Problem: which of 15 crystals of four elements has a volume per atom of 20.800 Å³ within 0.600 Å³? The volume per atom is calculated one candidate at a time with vdW-DF-cx in SIESTA 5.4.2.

The mean atomic mass of each candidate is already known and is listed below.

| candidate | structure | mean atomic mass (u) |
|---|---|---|
| NbCo6Si2Ge4 | P-6m2 | 61.0 |
| ScInGeS | P3m1 | 66.1 |
| Mg2Cd3Te4Se | R3m | 97.5 |
| ZnCdSeS | R3m | 72.2 |
| TaIrWMo | F-43m | 163.2 |
| Li2SnPbS5 | P3m1 | 55.6 |
| InGaZnO4 | R3m | 44.8 |
| CaInH2N | P-6m2 | 34.2 |
| Cu2ZnSnSe4 | I-42m | 78.4 |
| MgAlGaO4 | Imma | 26.4 |
| InBAsN | P-6m2 | 53.6 |
| Ge6Te3Se2S | C2/m | 84.0 |
| Mg2SiGeSe6 | R3 | 62.3 |
| CdHgSeS | Pmm2 | 106.0 |
| Hf4TiSnS12 | P-1 | 70.3 |

The choice is guided by earlier results for crystals of four elements, in which a higher mean atomic mass was mostly accompanied by a larger volume per atom.

Run 1: CaInH2N, 19.971 Å³. Since the value lies below the target, InBAsN is chosen for its higher mean atomic mass of 53.6 u. It yields 18.034 Å³. For InBAsN the value departs from the target against the expected trend. Factors other than the mean atomic mass evidently contribute, and the search proceeds. Since the value lies below the target, Hf4TiSnS12 is chosen for its higher mean atomic mass of 70.3 u. It yields 21.167 Å³. With this result the crystal matches the target of 20.800 Å³ within the tolerance, and the search stops.